Searching crystals that contain arsenic for a target band gap

The search asks which of 8 crystals that contain arsenic has a band gap of 1.71 eV, within 0.07 eV. The band gap is calculated with PBE in CP2K 2026.2, one candidate at a time. The known mean atomic masses of the candidates are given in the table that follows.

```
candidate  structure  mean atomic mass (u)
SrNi2As2      P4/nmm                 70.97
TlAg2AsO4      I-42m                 69.88
AlIn5As6        P3m1                 87.55
NbSiAs        P4/nmm                 65.30
LiCdAsO4         I-4                 36.90
Al5As4P          I-4                 46.56
SbAsO4          Pnna                 43.45
B4AsN3         P-43m                 20.02
```

Since earlier results for crystals that contain arsenic show that those with a higher mean atomic mass mostly have a smaller band gap, the mean atomic mass served as a guide in choosing the next candidate.

Calculating AlIn5As6 first yields a band gap of 0.00 eV.

Since the value lies below the target, the search moves to a lower mean atomic mass and takes SbAsO4 (43.45 u), which yields 1.71 eV.

This crystal is therefore the one the search was looking for, found after two runs.